The Drude plasma energy of MoC (WC type) as a function of pressure

For MoC (WC type), we need the pressure at which its Drude plasma energy comes to 4.420 eV within 0.010 eV. We find it with PBEsol runs in ABINIT. We can run at 0, 5, 10, 15 and 20 GPa only.

The first run, at 20 GPa, gives 4.486 eV. Since the opening run used a limiting setting and its value was too high, only one side is left to try. Running 15 GPa next gives 4.442 eV. Going further in the same direction, 10 GPa returns 4.392 eV. Closest to 4.420 eV is 15 GPa, with 4.442 eV, but it still lies outside the tolerance, as does its neighbour in the pair 10 GPa and 15 GPa. The target lies between their results. Drawing a straight line between them, it would be met at about 12.8 GPa.